The minimum direct gap of crystals that contain selenium: picking a crystal that meets a target

Let us find, among 14 crystals that contain selenium, one whose minimum direct gap is 5.36 eV within 0.10 eV. We calculate the candidates one by one with HSE06 in VASP. The atomic positions and cell shapes were taken from a relaxation with r2SCAN.

For every candidate the mean atomic mass is already known. Here it is:

```
candidate    structure  mean atomic mass (u)
Pb10SeS9          C2/m                 122.0
BiSbSe4           Cmcm                 107.8
Mg2Zn2SeS3        P3m1                  44.3
Zn3CdSeS3         P3m1                  60.5
Zn6SeS5           P3m1                  52.6
Zn2CdHg3Se6       P3m1                 109.9
Zn3CdSe2S2         R3m                  66.3
Cu2GeSe3            Cc                  72.8
NaScSe2O6         Pnma                  32.2
CuAgSb2Se4      Pmn2_1                  91.4
LiTaCu2Se4       P-42m                  78.9
Ga2AgAsSe2       I-4m2                  80.0
Zn2CdSeS2         P3m1                  64.4
Pb4Te2SeS         C2/m                 149.4
```

Earlier results for crystals that contain selenium show that those with a higher mean atomic mass mostly have a smaller minimum direct gap. We use this to guide the choice.

Our first calculation is for Zn6SeS5, and it gives a minimum direct gap of 2.78 eV. Being below the target, the result points to a lower mean atomic mass. For NaScSe2O6 (mean atomic mass 32.2 u), the calculation gave 5.41 eV. That matches the target of 5.36 eV, so the search ends with this crystal.